### Selection of a crystal by minimum optical phonon frequency from crystals of space group Pmm2

We sought, among 11 crystals of space group Pmm2, a crystal with a minimum optical phonon frequency of 73 cm⁻¹ to within 3 cm⁻¹. Candidates were calculated one after another with PET-OMat-S using UPET. As a starting point, the table below lists the bulk modulus of each candidate as obtained in earlier calculations.

```
candidate,bulk modulus (GPa)
In2B2SbAs2P,72
Ga3In3As5P,54
Fe3Ni5,172
TiTaPb2O6,150
Cu3SbP,77
CoNi3PdPt3,199
Ti2TaVSi4,130
NiAg3,107
CuAuPtRu,182
CoCu3,155
Co3Ni2Pd3,156
```

Earlier results establish a tendency within crystals of space group Pmm2: those with a higher bulk modulus mostly have a higher minimum optical phonon frequency. The candidates were chosen with this in mind.

The calculation for CoNi3PdPt3, taken first, gives 82 cm⁻¹. With the value above the target, the search moved to CuAuPtRu, a crystal with a lower bulk modulus (182 GPa), which gives 74 cm⁻¹. The result lies within the tolerance, and this crystal is therefore the one sought.